Target: c-axis lattice thermal conductivity at 300 K of LiAlO2 (R-3m) at 11.2 W/(m K) ± 0.2 W/(m K). Variable: strain along [0001] under uniaxial stress. Method PET-OMat-S, program UPET. Runs are available only at -4.5, -3, -1.5 and 0 %.

The first calculation, at 0 %, gives 9.2 W/(m K). Result of the first run is below the target. That run already sat at the limit of the range, so the search can only move one way. −3 % gives 11.3 W/(m K). The result is close enough to 11.2 W/(m K). Search ends. Exactly 11.2 W/(m K) would lie near −2.86 %, interpolating between the runs.